Target for Si3N4 (Fd-3m): density of 3.908 g/cm³, tolerance 0.100 g/cm³. The setting varied is share of Si replaced by Ge. Calculations use MACE-MPA-0 in MACE 0.3.16. The available settings are 0, 33.3, 66.7, 83.3 and 100 %, and no others can be run.

Starting at 33.3 %: 4.912 g/cm³. Too high, and the direction is not yet known. Second run at 83.3 %: 6.033 g/cm³.

The result moved away from the target, so 0 %, on the other side, is next: 3.908 g/cm³. Close enough to the target of 3.908 g/cm³. Search finished.